**Search over biaxial strain in the (11-20) plane for the target band gap of Li2TaNbO6 (R3)**

For Li2TaNbO6 (R3), we vary the biaxial strain in the (11-20) plane and calculate the band gap with HSE06@PBE in GPAW until it meets 5.399 eV, within 0.008 eV. A relaxation with PBEsol precedes these calculations and supplies the crystal structures. For this question, the workflow performs runs at 0, +0.75, +1.5 and +2.25 % and at no intermediate setting.

A first run at 0 % returns 5.463 eV.

Because the first run already sits at an extreme setting and its value is too high, the search can only move in one direction. The next run takes +1.5 % and yields 5.348 eV.

A straight line through the two latest results meets the target near +0.83 %, so the next run uses +0.75 % and returns 5.402 eV.

This value falls within the tolerance, and the search concludes.